We want to find the biaxial strain in the (0001) plane at which the strain normal to the plane of ZnGeN2 (R3m) reaches -0.4 %, within 0.1 %. To answer this, we run PBEsol calculations in VASP. Keep in mind that runs are possible at -1.6, -0.8, +0.8 and +1.6 % and at no other settings.

We start with -1.6 % and obtain 0.9 %. We know that a crystal that is stretched in a plane usually gets thinner across it. With the current value too high, this points to -0.8 % as the next setting, and the run there gives 0.4 %. A linear estimate from the last two runs points to about +0.48 %. The nearest setting we can use is +0.8 %, and it gives -0.4 %. Since this falls within the tolerance, the search ends after three runs.